The search is for a crystal among 9 crystals of space group R3 whose band gap is 2.419 eV within 0.070 eV. Calculations with PBE+D3 in VASP are done for one candidate at a time. Structural relaxation was done separately with PBE, and the relaxed structures were used as input. Values of mean atomic mass are known in advance for all candidates and are shown below.

```
candidate,mean atomic mass (u)
Al3GaO6,24.67
Mg2GeSnO6,33.59
Cd2GeSnO6,51.22
AlGaIn2O6,42.23
Zn2GeSnO6,41.81
Ga3InO6,42.00
Al3GaIn4O12,40.10
ZnCuSn2O6,46.23
AlGa3In4O12,44.37
```

For crystals of space group R3, earlier results show that a higher mean atomic mass mostly goes with a smaller band gap. This was used to guide the choice.

AlGa3In4O12 was calculated first and gives 1.730 eV.

To bring the result up, Zn2GeSnO6 was tried, having a lower mean atomic mass of 41.81 u. It gives 1.199 eV.

With Zn2GeSnO6, the value moved away from the target, which the rule of thumb did not predict. Mean atomic mass therefore does not account for everything, and more candidates are tried. As the result is below the target, Mg2GeSnO6 was chosen next for its lower mean atomic mass (33.59 u). This gives 2.372 eV.

The result lies within tolerance, so this is the crystal being searched for.